A target maximum zone-centre phonon frequency without LO shift among crystals of space group Cm

A maximum zone-centre phonon frequency without LO shift of 501.9 cm⁻¹, within 20.0 cm⁻¹, is sought among 11 crystals of space group Cm. Candidates are calculated one after another with PET-MAD-S 1.6 in UPET 0.3.1.

The following table shows the volume per atom for each candidate, taken from earlier calculations.

\begin{tabular}{lr}
\hline
candidate & volume per atom (Å³) \\
\hline
Si7Ge & 20.452 \\
Ta2Nb4AsP5 & 16.146 \\
Zn10TeSe8S & 22.934 \\
Ga2B3Sb2N3 & 13.675 \\
TaWMoP3 & 14.880 \\
TaNb5N6 & 10.912 \\
Ti2VMoN4 & 9.449 \\
WMoAs2P2 & 16.049 \\
Cu4I3Cl & 25.244 \\
GeSnTeS & 27.715 \\
MgCd3Se2S2 & 26.326 \\
\hline
\end{tabular}

Earlier results for crystals of space group Cm show that those with a larger volume per atom mostly have a lower maximum zone-centre phonon frequency without LO shift. This trend guided the choice of candidates.

1. GeSnTeS is calculated first. Its maximum zone-centre phonon frequency without LO shift comes out as 225.9 cm⁻¹.
2. This lies below the target. A smaller volume per atom is needed. Si7Ge has 20.452 Å³ and gives 503.4 cm⁻¹.

This crystal is the one sought. The search needed two runs in total.